# Locating a wanted band gap among crystals of space group R-3

This section searches 9 crystals of space group R-3 for one whose band gap is 0.67 eV, within 0.10 eV. Each candidate is calculated in turn with LDA in CP2K 2026.2.

Earlier calculations give the following volume per atom for each of the candidates.

<table>
<tr><th>candidate</th><th>volume per atom (Å³)</th></tr>
<tr><td>NaLa2FeO6</td><td>11.67</td></tr>
<tr><td>MgGeSe3</td><td>21.93</td></tr>
<tr><td>MgGeS3</td><td>18.47</td></tr>
<tr><td>Sc2SnPbO6</td><td>13.57</td></tr>
<tr><td>MgSiSe3</td><td>20.80</td></tr>
<tr><td>CdTiO3</td><td>11.45</td></tr>
<tr><td>MgGeO3</td><td>9.53</td></tr>
<tr><td>C</td><td>5.45</td></tr>
<tr><td>CuSnO3</td><td>10.92</td></tr>
</table>

Since earlier results for crystals of space group R-3 show that those with a larger volume per atom mostly have a smaller band gap, the volume per atom of each candidate offered a guide to where its band gap would lie. The search starts with MgGeO3, which gives a band gap of 4.12 eV. This is too high, so a crystal with a larger volume per atom is next: MgSiSe3, whose volume per atom is 20.80 Å³. It gives 0.66 eV. With this, the search has found the crystal it was looking for after two runs.